**The effective hole mass of Sr2Bi2BrClO4 (Amm2) as a function of biaxial strain in the (001) plane**

The aim is to determine at which biaxial strain in the (001) plane the effective hole mass of Sr2Bi2BrClO4 (Amm2) reaches 2.703 mₑ, within 0.020 mₑ. This is addressed with calculations at the PBEsol level in SIESTA. The crystal structures had been relaxed with PBE beforehand. Calculations are available only at -2.25, -1.5, -0.75 and 0 %.

The first run, at 0 %, gives 2.829 mₑ.

A value that is too high at the very edge of the range leaves only one direction open. Accordingly, -1.5 % is tried next, with a result of 2.586 mₑ.

The last two results, joined by a straight line, point to about -0.78 %. The nearest available setting is used, at -0.75 %, and gives 2.696 mₑ.

The value is thus close enough to the target of 2.703 mₑ, and the search concludes.